### A search among crystals of space group Pm-3m for a given bulk modulus

It is asked which of 13 crystals of space group Pm-3m has a bulk modulus of 97 GPa, within 7 GPa. The bulk modulus is calculated with r2SCAN in VASP for one candidate at a time.

Values of the mean nearest-neighbour distance are available from earlier calculations for all candidates and are summarised in the following table.

| candidate | mean nearest-neighbour distance (Å) |
|---|---|
| Se | 2.8142 |
| Y3TlP4 | 2.8503 |
| ScIn3N4 | 2.3150 |
| Y3GaP4 | 2.8068 |
| NiPt3Si8 | 2.4019 |
| Ca3SnO | 2.6144 |
| S | 2.5680 |
| Y3AlP4 | 2.7942 |
| Y3InP4 | 2.8321 |
| K4ICl3 | 3.2755 |
| Al4Te3S | 2.8522 |
| Li4I3Br | 2.9401 |
| Zr3VC4 | 2.2988 |

Earlier results for crystals of space group Pm-3m show that those with a larger mean nearest-neighbour distance mostly have a lower bulk modulus. This is used to guide the choice of candidates.

A value of 84 GPa results for Y3TlP4, the first candidate.

A crystal with a smaller mean nearest-neighbour distance is needed because the last value is too low. The choice falls on Y3AlP4 (mean nearest-neighbour distance 2.7942 Å), which gives 88 GPa.

The value is too low. The next candidate is therefore S, whose mean nearest-neighbour distance is smaller, at 2.5680 Å, and for which 92 GPa is obtained.

This crystal meets the target of 97 GPa within the tolerance and is thus the one that was sought. The search required three runs.